# Crystals of four elements: locating a crystal by its mean nearest-neighbour distance

Question: which of 14 crystals of four elements has a mean nearest-neighbour distance of 2.59 Å, within 0.02 Å? Mean nearest-neighbour distance was calculated one candidate at a time with PET-OMat-S in UPET 0.3.1.

The mean atomic mass of each candidate is already known:

| candidate | structure | mean atomic mass (u) |
|---|---|---|
| MnCr3GaSn | P4mm | 66.6 |
| Mg4Pb4SeS7 | Cm | 76.8 |
| NaLiI6O16 | P-4 | 43.6 |
| Co2Ni2Pd3Pt | Amm2 | 93.7 |
| Zr2TiPtSi4 | Pm | 67.2 |
| ZrHfCrN3 | I4mm | 60.6 |
| CaY2CrO6 | R-3 | 36.6 |
| Sr2TiPbO6 | P4mm | 52.6 |
| LuMgGa3In3 | P-4m2 | 94.1 |
| Si6Ge7Sn2C | P3m1 | 57.9 |
| Zr2Nb2CrC5 | R-3m | 48.0 |
| MgZr4AlC2 | P-6m2 | 55.0 |
| AlInBiAs | Pmm2 | 106.4 |
| LiLu4ScS8 | F-43m | 72.0 |

The choice is guided by earlier results for crystals of four elements, where a higher mean atomic mass mostly came with a larger mean nearest-neighbour distance.

Starting with MnCr3GaSn, the mean nearest-neighbour distance comes out as 2.50 Å.

That is below target. Next is LiLu4ScS8, with a higher mean atomic mass of 72.0 u. Result: 2.53 Å.

From a straight-line estimate the target should lie at a mean atomic mass of about 82.8 u. Next is Mg4Pb4SeS7 (76.8 u), giving 2.58 Å.

That is close enough to 2.59 Å to be within the tolerance, so this crystal is the one sought.